Finding the share of Zr replaced by Hf that gives ZrZnO3 (R3c) a target band gap

We determine the share of Zr replaced by Hf at which ZrZnO3 (R3c) has a band gap of 3.67 eV. The tolerance is 0.01 eV. Calculations use PBEsol as implemented in Quantum ESPRESSO 7.5. Calculations are available only at 0, 25, 50, 75 and 100 %.

Our first run uses 0 % and returns 3.70 eV.

The opening run, at an extreme setting, returns too high a value. This leaves settings on one side only. With 50 %, the result is 3.63 eV.

Fitting a straight line to the last two points gives roughly 21 %. The nearest setting we can use is 25 %. It returns 3.67 eV.

This is within the tolerance, so no further run is needed.